We look for the pressure at which the volume per atom of Al2Cu9Ru (P-3m1) equals 11.82 Å³, allowing a tolerance of 0.03 Å³. The answer comes from calculations with PBEsol in VASP. The runs were limited to 0, 2.5, 5, 7.5 and 10 GPa, and any answer has to be chosen from among these settings.

A first calculation at 0 GPa yields 12.02 Å³. Because pressure lowers the volume per atom, a result that is too high tells us which side to search on. The next run uses 5 GPa and gives 11.68 Å³. From the last two runs, a linear estimate places the target at roughly 2.9 GPa. The next run is at 2.5 GPa, the closest available setting, and yields 11.84 Å³. Since this lies within the tolerance, the search is finished.